Which of the point defects in crystals that contain oxygen has the wanted change in volume per atom

I want to find, among 10 point defects in crystals that contain oxygen, one with a change in volume per atom of 4.781 % within 0.200 %. Each candidate is calculated separately with PET-OMat-S in UPET.

For each candidate I already know the distance to the site's neighbours from earlier calculations:

```json
[
  {"candidate": "MnAlO3", "crystal structure": "P-1", "defect": "Zn-doped, cell of 30 atoms", "mean distance to neighbours (Å)": 2.08},
  {"candidate": "K2RuMoO6", "crystal structure": "P4/mmm", "defect": "In-doped, cell of 40 atoms", "mean distance to neighbours (Å)": 2.15},
  {"candidate": "Ti3NiO6", "crystal structure": "R3", "defect": "8.33% N", "mean distance to neighbours (Å)": 1.98},
  {"candidate": "Mg4TeO7", "crystal structure": "F-43m", "defect": "Al-doped, cell of 24 atoms", "mean distance to neighbours (Å)": 1.78},
  {"candidate": "Na2CoSnO4", "crystal structure": "C2/m", "defect": "Sb-doped, cell of 32 atoms", "mean distance to neighbours (Å)": 2.31},
  {"candidate": "SiO2", "crystal structure": "P4_2/mnm", "defect": "Li-doped, cell of 24 atoms", "mean distance to neighbours (Å)": 1.94},
  {"candidate": "Ta2O5", "crystal structure": "Pbam", "defect": "Mo-doped, cell of 28 atoms", "mean distance to neighbours (Å)": 1.92},
  {"candidate": "ZnCdO2", "crystal structure": "P3m1", "defect": "5.56% N, −2.4% biaxial strain in the (0001) plane", "mean distance to neighbours (Å)": 2.10},
  {"candidate": "Ba2TiPbO6", "crystal structure": "Fm-3m", "defect": "4.17% N", "mean distance to neighbours (Å)": 2.11},
  {"candidate": "ZnSnO3", "crystal structure": "R-3", "defect": "Ge-doped, cell of 40 atoms", "mean distance to neighbours (Å)": 2.28}
]
```

Earlier results for point defects in crystals that contain oxygen show that those with a larger distance to the site's neighbours mostly have a larger change in volume per atom. I use this to choose the next candidate.

For Al-doped Mg4TeO7, my first candidate, I obtain 1.051 %.

Too low. I move to a larger distance to the site's neighbours and choose Zn-doped MnAlO3 (2.08 Å), which gives -0.569 %.

The result for Zn-doped MnAlO3 moved away from the target, against the rule of thumb. So the distance to the site's neighbours is not all that counts, and I continue the search. To bring the value up I need a larger distance to the site's neighbours, so I calculate Sb-doped Na2CoSnO4 (2.31 Å) and find 4.760 %.

This is the crystal I was looking for, found after three runs.